We search for the pressure that brings the density of Sr2Cl2O (Cmmm) to 3.68 g/cm³, allowing 0.02 g/cm³, using PBE in Quantum ESPRESSO. The setting can take the values 0, 1.5, 3 and 6 GPa, and runs at intermediate settings are not possible.

Starting from 0 GPa, the calculation returns 3.54 g/cm³. So far the result is too low. It is known that pressure raises the density. This points to 1.5 GPa as the next setting, which yields 3.67 g/cm³. That meets the target of 3.68 g/cm³ within the tolerance. The search ends after two runs.